Here, 10 crystals that contain tungsten are candidates. One of them should have a density of 9.0 g/cm³, within 0.3 g/cm³. The candidates are calculated one by one with PBEsol, using VASP.

The table below gives the known mean atomic mass of every candidate.

```
candidate            mean atomic mass (u)
Ti2W3SiC6 (P-62m)                      62
ZrHf2W3N6 (P-6)                        90
Mg2ZnCdW4O16 (C2)                      51
Cr5W3 (Cmm2)                          101
ZnWO4 (F-43m)                          52
WAsO5 (Pnma)                           48
BaSrWMoO6 (P4mm)                       60
Zr3W2Si3 (P6_3/mcm)                    91
WSiGe (P4mm)                           95
In3WMo2O12 (C2/m)                      51
```

Among crystals that contain tungsten, a higher mean atomic mass has mostly been found together with a higher density. The choice of candidates is guided by this.

The first candidate is WSiGe. Its density comes out as 11.1 g/cm³. Too high a value is found. Next comes ZrHf2W3N6, whose mean atomic mass is lower, at 90 u. The result is 13.0 g/cm³. For ZrHf2W3N6, the value moved the wrong way. The mean atomic mass is therefore not the only factor. The search goes on. Since the result is too high, the next candidate should have a lower mean atomic mass. We take Ti2W3SiC6 (62 u) and get 9.0 g/cm³. With this crystal, the search is complete after three runs.